# Selection among crystals of space group R-3c by band gap

The aim is to identify which of 11 crystals of space group R-3c has a band gap of 1.1 eV, within 0.2 eV. The band gap is calculated for one candidate at a time, using optB88-vdW in SIESTA 5.4.2. The known values of mean atomic mass for the candidates are given below.

```
candidate  mean atomic mass (u)
CaCO3                     20.02
YAlO3                     32.78
MgCO3                     16.86
CdCO3                     34.48
Rh2O3                     50.76
AlF3                      20.99
Al2O3                     20.39
LaScO3                    46.37
ZnCO3                     25.08
InF3                      42.95
GaF3                      31.68
```

Among crystals of space group R-3c, a higher mean atomic mass has mostly been found together with a smaller band gap in earlier results, and the search is directed accordingly.

The search begins with YAlO3. Its band gap is calculated to be 5.0 eV. The target has been exceeded, which calls for a higher mean atomic mass. The next candidate is Rh2O3, with 50.76 u, and the result is 0.6 eV. A linear estimate from the two most recent results puts the target near a mean atomic mass of 48.72 u. The nearest remaining candidate is LaScO3 (46.37 u), which yields 4.0 eV. No candidate remains to be evaluated within the expected interval. The results obtained and the selection rule place the mean atomic mass of the wanted crystal between 46.37 u and 50.76 u, and no untried candidate lies there. The nearest value found was 0.6 eV, for Rh2O3.